Here we're looking for the thickness of a film with (001) faces that gives SiO2 (rutile) an ionisation energy of 7.96 eV, within 0.06 eV. The calculations are done with PBEsol in VASP. We can only run it at 5.4, 6.7, 8.1 and 9.4 Å, so those are the settings to pick from.

We start at 9.4 Å and get 6.69 eV.

Here the first run already used the outermost setting and landed too low. With only one side left to try, we take 6.7 Å, and the result is 6.84 eV.

We're getting closer, but we need to go further. At 5.4 Å we get 7.97 eV.

This is close enough to 7.96 eV, within the tolerance, so the search is done after three runs.